In this exercise, the thickness of a film with (100) faces is varied until the electron affinity of MgSiO3 (C2/m) equals 2.999 eV within 0.009 eV. The values are calculated with HSE06@PBE using GPAW 26.7.0. It should be mentioned that the crystal structures had been relaxed with PBEsol before these values were calculated. Calculations are available only at the following settings: 5.2, 10.3, 15.5 and 20.7 Å.

A first calculation at 15.5 Å gives a value of 2.830 eV. This is too low. With a single run the direction is not yet known, so a second run is made at 5.2 Å. It gives 2.996 eV. This lies within the tolerance of the target, and the search ends here after two runs.